The task is to find which of 11 crystals that contain cobalt has a maximum zone-centre phonon frequency without LO shift of 263 cm⁻¹, within 6 cm⁻¹. The maximum zone-centre phonon frequency without LO shift is calculated for one candidate at a time, with SevenNet-l3i5 in SevenNet.

The following table gives the mean nearest-neighbour distance of every candidate, as found in earlier calculations.

```
candidate           mean nearest-neighbour distance (Å)
Rb2ZnCoCl6 (P-3m1)                               2.6777
AlCo2 (P-3m1)                                    2.4483
LaCo3Si2 (P6/mmm)                                2.4683
CoPtSi2 (P2_1/m)                                 2.3140
TiAlCoCu (Pmm2)                                  2.4538
Co2AsP (Pmn2_1)                                  2.2709
NbCo3Cu3Os (P-4m2)                               2.5551
Al2Co3Ni (Amm2)                                  2.4606
Fe5Co4Pt (P4/mmm)                                2.4016
TaCo2Ir (P4/mmm)                                 2.6349
MnCoPd3Pt3 (Pmm2)                                2.7386
```

To decide which candidate to try, we rely on earlier results for crystals that contain cobalt, in which those with a larger mean nearest-neighbour distance mostly have a lower maximum zone-centre phonon frequency without LO shift.

Beginning with Al2Co3Ni, we find a maximum zone-centre phonon frequency without LO shift of 367 cm⁻¹. The value is too high. A larger mean nearest-neighbour distance should help, so we take Rb2ZnCoCl6, whose mean nearest-neighbour distance is 2.6777 Å, and obtain 259 cm⁻¹. The search is thus finished after two runs, since this crystal is the one we set out to find.